Maximum zone-centre phonon frequency without LO shift across crystals of space group P3m1: a screening study

Among 11 crystals of space group P3m1, the search is for one with a maximum zone-centre phonon frequency without LO shift of 314.2 cm⁻¹ within 20.0 cm⁻¹, using PET-OMAD-S calculations in UPET 0.3.1, one candidate at a time. For each candidate, the volume per atom is already known from earlier calculations:

```
candidate   volume per atom (Å³)
ZrTaWC3                    11.19
MgHg3Te2S2                 29.03
Al3AsPN                    17.52
In3SbP2                    28.22
Ga2In3AsN6                 13.90
HfMoPC                     13.41
HfWMoC3                    10.83
AlWN2                      11.02
MgHg2O3                    15.18
Y2GaBN4                    13.34
Al4AsP3                    21.05
```

For crystals of space group P3m1, earlier results point to a link: a larger volume per atom usually comes with a lower maximum zone-centre phonon frequency without LO shift. The search uses this as a guide.

A first calculation, for Al3AsPN, yields a maximum zone-centre phonon frequency without LO shift of 658.5 cm⁻¹. Too high. Next comes In3SbP2, whose volume per atom is larger, at 28.22 Å³, and its result is 310.2 cm⁻¹. This meets the target: In3SbP2 gives 310.2 cm⁻¹, after two runs in all.